Matching a target Debye temperature within crystals that contain tin

We search among 11 crystals that contain tin for a crystal with a Debye temperature of 589.83 K, within 20.00 K. We calculate the Debye temperature for one candidate at a time with MACE-MPA-0 in MACE.

Earlier calculations give the following values of volume per atom for the candidates.

| candidate | volume per atom (Å³) |
|---|---|
| KSn2BiO6 (C2/m) | 18.620 |
| Na2AgSn (P6_3/mmc) | 26.317 |
| FeRu2Sn (Heusler) | 15.195 |
| Si2SnS3O3 (P1) | 19.201 |
| Sc2GeSnO7 (Cm) | 13.806 |
| LaNbSn2O6 (C2/m) | 16.070 |
| Mg4SiSnO8 (P2/m) | 10.406 |
| HfRu2Sn (Heusler) | 16.438 |
| Hf3SnSe8 (P2) | 25.639 |
| VSnO4 (P-42_1m) | 11.399 |
| MgCdSn2O6 (R3) | 12.509 |

The choice of candidates follows a trend seen in earlier results for crystals that contain tin. In these, a larger volume per atom usually comes with a lower Debye temperature. We start with Mg4SiSnO8 and obtain a Debye temperature of 693.52 K. Since the result is too high, the next candidate has a larger volume per atom. Sc2GeSnO7 (13.806 Å³) gives 440.81 K. A straight line through the last two results puts the target at a volume per atom of about 11.801 Å³. Of the remaining candidates, VSnO4 comes closest (11.399 Å³) and gives 580.07 K. The value matches the target of 589.83 K within the tolerance, so this crystal ends the search after three runs.